At what share of Mo replaced by Ta does the lattice parameter a of Mo4Se5S3 (single layer) come to 6.486 Å, within a tolerance of 0.020 Å? Calculations with PBEsol in GPAW 26.7.0 are used to find out. Calculations for this entry are available only at 0, 25, 50, 75 and 100 %.

The first run, at 100 %, gives 6.763 Å. Too high at the extreme setting, so the next run moves inward. At 75 % the result is 6.691 Å. A linear estimate from the last two results puts the target near 4 %, so the next run is at 0 %, the closest setting available, and gives 6.434 Å. A straight line through the last two runs reaches the target at about 15 %. The nearest available setting is 25 %, which gives 6.534 Å. No available setting reaches the target of 6.486 Å within the tolerance. It falls between the results of the neighbours 0 % and 25 %, of which 25 %, with 6.534 Å, is the closer. Joining the two results with a straight line puts the target at approximately 13 %.